My aim was to find the biaxial strain in the (001) plane for which the minimum direct gap of KLaAu4O8 (I-4) comes to 1.70 eV with an accuracy of 0.01 eV. I did this with PBEsol in Quantum ESPRESSO 7.5. My calculations are limited to the settings -1, 0, +1 and +2 %.

My first run, at 0 %, gave 1.67 eV. With the value too low and only one point so far, I needed a second run to see the trend. At +2 % I got 1.72 eV. From a linear estimate based on the last two runs, the target should be at about +1.2 %. I ran the closest available setting, +1 %, and got 1.70 eV. The result is within the tolerance, which ended the search after three runs.